We look for a crystal among 10 crystals that contain lead whose elastic constant C11 is 108.21 GPa, to within 9.00 GPa. Each candidate is calculated in turn, using AM05 in VASP.

For each candidate, the mean nearest-neighbour distance is already available from earlier calculations. These values are collected in the following table.

```json
[
  {"candidate": "SrPbO3 (cubic perovskite)", "mean nearest-neighbour distance (Å)": 2.3095},
  {"candidate": "PbS (wurtzite)", "mean nearest-neighbour distance (Å)": 2.8671},
  {"candidate": "Cd2PbSe2S (P-3m1)", "mean nearest-neighbour distance (Å)": 2.8250},
  {"candidate": "PbS (rock salt)", "mean nearest-neighbour distance (Å)": 2.9609},
  {"candidate": "ZnWPb2O6 (Fm-3m)", "mean nearest-neighbour distance (Å)": 2.1139},
  {"candidate": "CsPbI3 (cubic perovskite)", "mean nearest-neighbour distance (Å)": 3.4270},
  {"candidate": "Sr2TiPbO6 (P4/mmm)", "mean nearest-neighbour distance (Å)": 2.1491},
  {"candidate": "Mg2Pb (antifluorite)", "mean nearest-neighbour distance (Å)": 2.9772},
  {"candidate": "FeRu2Pb (Heusler)", "mean nearest-neighbour distance (Å)": 2.6929},
  {"candidate": "LiPd2Pb (Heusler)", "mean nearest-neighbour distance (Å)": 2.7591}
]
```

Within crystals that contain lead, the mean nearest-neighbour distances and elastic constants C11 from earlier results mostly move in opposite directions. A larger mean nearest-neighbour distance thus points to a lower elastic constant C11. This guides which candidate is tried next. Candidate one is SrPbO3. Its calculated elastic constant C11 is 256.50 GPa. The result exceeds the target. So we choose Mg2Pb, whose mean nearest-neighbour distance is larger at 2.9772 Å. Its result is 59.46 GPa. From a linear estimate through the last two points, the target lies at a mean nearest-neighbour distance of about 2.8120 Å. Cd2PbSe2S, at 2.8250 Å, comes closest and returns 97.62 GPa. A straight line through the last two results puts the target at a mean nearest-neighbour distance of about 2.7828 Å. Of the crystals left, LiPd2Pb comes nearest with 2.7591 Å, and it gives 103.74 GPa. The tolerance is met by this crystal. The search took four runs in total.